**Which of the aluminium-doped crystals that contain oxygen has the wanted change in volume per atom**

Which of 14 aluminium-doped crystals that contain oxygen has a change in volume per atom of −3.2 %, within 0.3 %? I calculated the change in volume per atom for one candidate at a time, using PET-OMat-S in UPET. Earlier calculations already give the distance to the site's neighbours of every candidate. They are listed below.

| candidate | crystal structure | defect | mean distance to neighbours (Å) |
|---|---|---|---|
| Si3GeO8 | C2 | Al-doped, cell of 24 atoms | 1.745 |
| Zn2In2CdO6 | R3m | Al-doped, cell of 44 atoms | 1.830 |
| ZrHfSi2O8 | I-4m2 | Al-doped, cell of 36 atoms | 1.745 |
| ZrTiO4 | Pmn2_1 | Al-doped, cell of 24 atoms | 1.882 |
| Rb2PbO3 | Cmc2_1 | Al-doped, cell of 36 atoms | 1.899 |
| CdO | zinc blende | Al-doped, cell of 32 atoms | 1.818 |
| SiGeO4 | Cmmm | Al-doped, cell of 24 atoms | 1.898 |
| Mg4TeO7 | F-43m | Al-doped, cell of 24 atoms | 1.782 |
| MgZn4CdO6 | Cm | Al-doped, cell of 24 atoms | 1.831 |
| Zn3Cd2O5 | R3m | Al-doped, cell of 30 atoms | 1.833 |
| SiCO4 | C222_1 | Al-doped, cell of 24 atoms | 1.741 |
| CoPdO2 | R-3m | Al-doped, cell of 28 atoms | 1.900 |
| ZnWO4 | P2/c | Al-doped, cell of 24 atoms | 1.972 |
| Li2SiO3 | Cmc2_1 | Al-doped, cell of 36 atoms | 1.771 |

Among aluminium-doped crystals that contain oxygen, a larger distance to the site's neighbours has mostly gone with a smaller change in volume per atom in earlier results. That guided the choice here.

I started with Al-doped Zn3Cd2O5. Its change in volume per atom comes out as −0.8 %. Too high. I moved to a larger distance to the site's neighbours with Al-doped ZrTiO4 (1.882 Å), which gives −1.5 %. Since the value is too high, the next choice is Al-doped CoPdO2, whose distance to the site's neighbours is larger at 1.900 Å. The result is 0.1 %. Against the rule of thumb, Al-doped CoPdO2 moved the value away from the target. The distance to the site's neighbours evidently does not decide alone. I continued from there. Since the value is too high, the next choice is Al-doped ZnWO4, whose distance to the site's neighbours is larger at 1.972 Å. The result is −3.4 %. That meets the target of −3.2 %, and the search stops after four runs.